Finding the share of Ni replaced by Cu that gives FeNi3 (Cmmm) the wanted lattice parameter c

The question is at which share of Ni replaced by Cu the lattice parameter c of FeNi3 (Cmmm) comes to 2.512 Å, within 0.001 Å. It is settled by SevenNet-l3i5 calculations run in SevenNet 0.13.0. Possible settings: 0, 4.17, 8.33 and 16.67 % only.

The first run, at 0 %, gives 2.500 Å. First run at an end of the range: too low. Remaining settings all lie on one side, and 4.17 % is next, with 2.510 Å. The last step went the right way but not far enough, so the next run is at 16.67 %, further on. It gives 2.532 Å. Target bracketed by 4.17 % and 16.67 %. Next run at 8.33 %, between them: 2.512 Å. This is within the tolerance, so the search ends.